We look among 14 crystals of space group I4mm for one with a density of 13.06 g/cm³, within 0.30 g/cm³. The candidates are calculated one after the other with r2SCAN, using the unnamed code.

The mean atomic mass is already known for every candidate and is listed in the table below.

| candidate | mean atomic mass (u) |
|---|---|
| Ta2V2Si4AsP3 | 62.00 |
| YScInN3 | 48.45 |
| In4BiSb3 | 129.19 |
| KNa3Ga6 | 52.64 |
| SrMgOsO4 | 52.31 |
| TaSiGe | 93.89 |
| AlCuAg | 66.13 |
| ZrTi3Ge2 | 63.35 |
| ZrHfTaN3 | 82.11 |
| BaCuGe3 | 83.75 |
| ZrHf3Si4Se2S2 | 80.09 |
| KNaFeF4 | 27.70 |
| HfWSi | 130.14 |
| GaInBN3 | 39.56 |

Within crystals of space group I4mm, earlier calculations suggest that a higher mean atomic mass usually comes with a higher density. That tendency guides which candidate is tried next.

First, BaCuGe3 is calculated, giving 6.56 g/cm³. As the result lies below the target, the next choice is HfWSi, with a higher mean atomic mass of 130.14 u. It gives 12.96 g/cm³. This is the crystal that was sought, so the search stops after two runs.